Calculations with VASP, using PBEsol, are performed candidate by candidate in order to find which of 10 gallium-doped crystals has a change in volume per atom of 3.2 %, within 0.1 %.

The distance to the site's neighbours of every candidate is already known from previous calculations. The values are as follows.

```
candidate	crystal structure	defect	mean distance to neighbours (Å)
HfSn3O8	Pmmm	Ga-doped, cell of 24 atoms	2.01
AlInAsP	Pmm2	Ga-doped, cell of 24 atoms	2.40
Cd3HgSeS3	R3m	Ga-doped, cell of 32 atoms	2.38
MgZn3O4	P3m1	Ga-doped, −2% biaxial strain in the (0001) plane, cell of 32 atoms	1.89
Hf8Al3Ge	P422	Ga-doped, cell of 24 atoms	2.79
ScAlN2	R-3m	Ga-doped, cell of 28 atoms	2.13
Al2InSbAs2	Imm2	Ga-doped, cell of 30 atoms	2.50
Si3Sn3N8	P-6	Ga-doped, cell of 28 atoms	1.92
SiO2	P3_121	Ga-doped, cell of 27 atoms	1.81
Al2AsP	Cm	Ga-doped, −3.6% biaxial strain in the (11-20) plane, cell of 36 atoms	2.37
```

The choice is guided by earlier results for gallium-doped crystals, in which the change in volume per atom is mostly smaller where the distance to the site's neighbours is larger. The first candidate is Ga-doped Al2InSbAs2, whose change in volume per atom comes out at 0.0 %. The value lies below the target, and Ga-doped SiO2, whose distance to the site's neighbours of 1.81 Å is smaller, is tried next. The result is 3.2 %. This crystal therefore meets the requirement, and the search is complete.